I want to know at which share of Li replaced by Na the lattice parameter c of Li (bcc) reaches 3.55 Å, within 0.03 Å. I answer this with PET-MAD-S 1.6 calculations in UPET. The available runs cover 0, 16.7, 66.7, 83.3 and 100 % and nothing in between.

At 66.7 % the result is 3.48 Å. The result lies below the target. I do not yet know which way to go, so I try 100 %, which gives 3.66 Å.

By a linear estimate from the last two runs, the target lies near 80 %. I run the closest available setting, 83.3 %, and get 3.57 Å. This result meets the target within the tolerance, and three runs were enough.